Our question is which of 11 crystals of three elements has an elastic constant C44 equal to 17.9 GPa, within a tolerance of 2.0 GPa. We answer it by calculating one candidate at a time, with SevenNet-0+D3(BJ) in SevenNet.

For each candidate, the mean nearest-neighbour distance is known from earlier calculations and is shown below.

| candidate | mean nearest-neighbour distance (Å) |
|---|---|
| Bi3SbS6 (R3m) | 2.7557 |
| YAlO3 (P3m1) | 1.9894 |
| HfPdGe (half-Heusler) | 2.6269 |
| HfZn2O4 (spinel) | 2.0155 |
| In4BiSb3 (P-4m2) | 2.8470 |
| CsSnI3 (cubic perovskite) | 3.3342 |
| LaNdO3 (P3m1) | 2.4029 |
| Ti2N2O (I4/mmm) | 1.8945 |
| In2SeS (P-3m1) | 2.5979 |
| TiPdGe (half-Heusler) | 2.5491 |
| ZrPdGe (half-Heusler) | 2.6438 |

It helps to know a trend seen in earlier results for crystals of three elements: a larger mean nearest-neighbour distance usually comes with a lower elastic constant C44. We rely on this trend when picking candidates.

The first candidate is In2SeS, with a calculated elastic constant C44 of 8.1 GPa.

We are below the target, so we look for a smaller mean nearest-neighbour distance. The choice falls on TiPdGe, with 2.5491 Å, which gives 16.9 GPa.

This is the crystal we were looking for, and the search ends here after two runs.